# Locating a crystal with a given substitution energy among point defects in crystals that contain boron

Among 11 point defects in crystals that contain boron, which one has a substitution energy of 2.597 eV, to within 0.200 eV? Each candidate is calculated in turn with PET-OMat-S, using UPET 0.3.1.

The table below lists the change in volume per atom of every candidate, taken from earlier calculations.

| candidate | crystal structure | defect | change in volume (%) |
|---|---|---|---|
| InAg2BSe4 | I-4 | Ti-doped, cell of 32 atoms | -1.387 |
| MgFeB4 | P6/mmm | In-doped, cell of 24 atoms | 2.382 |
| B2PN | R3m | Ge-doped, cell of 52 atoms | 2.902 |
| GePbB2O6 | R-3 | Si-doped, cell of 40 atoms | 1.757 |
| GaBP2 | R3m | Si-doped, +1% biaxial strain in the (0001) plane, cell of 28 atoms | -0.557 |
| Mg3B2O6 | Pnnm | Ca-doped, cell of 44 atoms | 2.111 |
| Re2B | I4/mcm | Cr-doped, cell of 24 atoms | -1.092 |
| AlBN2 | P3m1 | Mg-doped, −2% biaxial strain in the (0001) plane, cell of 32 atoms | 0.957 |
| Ga2BP3 | Cc | Se-doped, cell of 36 atoms | 0.998 |
| ScNbB4 | Pmmm | C-doped, cell of 24 atoms | -0.994 |
| Mn2AlB2 | Cmmm | Co-doped, cell of 25 atoms | 0.204 |

Earlier results for point defects in crystals that contain boron show that those with a larger change in volume per atom mostly have a higher substitution energy, and we use this to guide the choice. First, Co-doped Mn2AlB2 is calculated, giving a substitution energy of 0.542 eV. To bring the value up, we pick a crystal with a larger change in volume per atom: Ca-doped Mg3B2O6, at 2.111 %. This gives -0.184 eV. Contrary to the rule of thumb, Ca-doped Mg3B2O6 takes us further from the target. Clearly the change in volume per atom does not decide everything, but we carry on. Since the value is too low, we try Ge-doped B2PN, whose change in volume per atom is larger at 2.902 %. The result is 4.809 eV. From a straight line through the two most recent results, we need a change in volume per atom of about 2.552 %. In-doped MgFeB4, with 2.382 %, is the closest of the remaining candidates and gives 2.501 eV. This crystal meets the requirement, so no further candidates need to be checked.